Calculations with PBEsol in Quantum ESPRESSO 7.5 are made, one candidate after another, to find which of 8 crystals of space group Cmc2_1 that contain selenium reaches a band gap of 0.66 eV within 0.04 eV. The volume per atom of each candidate, known from earlier calculations, is listed in the table below.

| candidate | volume per atom (Å³) |
|---|---|
| Cs2Se3 | 35.7 |
| Ba2InSbSe5 | 29.2 |
| Zn3Se2S | 21.3 |
| Ba2YInSe5 | 29.0 |
| Ba2YScSe5 | 28.4 |
| Mg3Se2S | 24.9 |
| Na6ZnSe2S2 | 22.6 |
| Ti2SeN2 | 18.2 |

The selection is guided by a trend found earlier for crystals of space group Cmc2_1 that contain selenium: those with a larger volume per atom tend to have a smaller band gap.

The search begins with Ba2YScSe5. Its band gap is calculated to be 1.30 eV. Being too high, this result points to a crystal with a larger volume per atom. The choice falls on Cs2Se3 (35.7 Å³), which yields 0.68 eV. The search thus ends with this crystal, whose value matches the target of 0.66 eV within the tolerance.